Adjustment of biaxial strain in the (001) plane to obtain a given strain normal to the plane in LaAlO3 (cubic perovskite)

The aim is to find the biaxial strain in the (001) plane for which LaAlO3 (cubic perovskite) has a strain normal to the plane of 0.734 %, to within 0.100 %. Calculations with PET-OMAD-S, carried out in UPET 0.3.1, serve this purpose. Only the settings -1.5, -0.75, +0.75 and +1.5 % are accessible to calculation.

An initial calculation at +1.5 % yields −1.037 %. It is known that a crystal that is stretched in a plane usually gets thinner across it. As the value at this stage is too low, the search proceeds to −0.75 %, which gives 0.512 %. Although the previous step moved toward the target, it fell short. The search continues further at −1.5 %, which yields 1.098 %. Between the neighbouring settings −1.5 % and −0.75 % the computed value passes through the target of 0.734 %, but neither calculation comes within the tolerance. The best available result is that of −0.75 %, at 0.512 %, while a linear estimate between the two places the target near −1.03 %.

For reference, the runs are tabulated below in the order of their execution.

| strain (%) | normal strain (%) |
|---|---|
| 1.5 | −1.037 |
| −0.75 | 0.512 |
| −1.5 | 1.098 |